The question addressed was at what biaxial strain in the (0001) plane the mean nearest-neighbour distance of Zn3TeSeS (P3m1) would be 2.4598 Å, with a tolerance of 0.0009 Å. It was answered by a series of Stillinger-Weber calculations in LAMMPS. Only the settings -1.5, -0.75, 0, +0.75 and +1.5 % were accessible to the calculations.

Starting at 0 %, the calculation gave a value of 2.4494 Å.

The current value was too low, and because stretching a crystal usually moves its atoms apart, the search turned to the side this implied. At +1.5 % the result was 2.4593 Å. As this was within the tolerance, the search stopped at that point.